Searching point defects in crystals that contain nitrogen for a target substitution energy

We sought, among 8 point defects in crystals that contain nitrogen, one with a substitution energy of 1.30 eV, within 0.20 eV. The substitution energy was calculated for one candidate at a time, using PET-OMAD-S in UPET.

Below, the candidates are listed together with their change in volume per atom, taken from earlier calculations.

```
candidate,crystal structure,defect,change in volume (%)
Ga3AsPN,P3m1,"S-doped, cell of 24 atoms",-0.634
Ga6P5N,Cm,"Zn-doped, cell of 36 atoms",-0.228
AlGa2As2N,Imm2,"Te-doped, cell of 30 atoms",1.851
Ga2InN3,I-4m2,"Sn-doped, +2% biaxial strain in the (001) plane, cell of 30 atoms",1.628
Zr8C3N5,Cm,"Si-doped, cell of 48 atoms",2.094
ZrTi2N3,I4/mmm,"Nb-doped, cell of 30 atoms",0.718
YScInN3,P3m1,"Sr-doped, cell of 24 atoms",1.748
Sc2GaInN4,P3m1,"Si-doped, cell of 32 atoms",-1.029
```

Guided by earlier results for point defects in crystals that contain nitrogen, candidates were chosen on the basis that a larger change in volume per atom mostly goes with a higher substitution energy among them.

Starting with Si-doped Sc2GaInN4, we obtain a substitution energy of -1.09 eV.

The result falls short of the target. Moving to a larger change in volume per atom, we calculated Nb-doped ZrTi2N3 (0.718 %) and obtained 1.31 eV.

Since its value matches the target of 1.30 eV within the tolerance, this crystal is the one that was looked for.